For Cs2AgBiBr6 (Fm-3m), we look for the biaxial strain in the plane normal to [111] that brings the energy above the undeformed crystal to 4.4 meV/atom, within 0.2 meV/atom. The runs are done with PBE in the unnamed code. Runs can only be done at -2.5, -1.88, -1.25 and -0.63 %. Nothing in between is available.

The first run, at -0.63 %, gives 0.3 meV/atom.

We know that the energy rises as the crystal is deformed further. With the value so far too low, the next setting to try is -1.88 %. It gives 2.4 meV/atom.

The target is still ahead in the same direction. At -2.5 %, the result is 4.3 meV/atom.

The search ends at -2.5 %, where the value of 4.3 meV/atom meets the target of 4.4 meV/atom.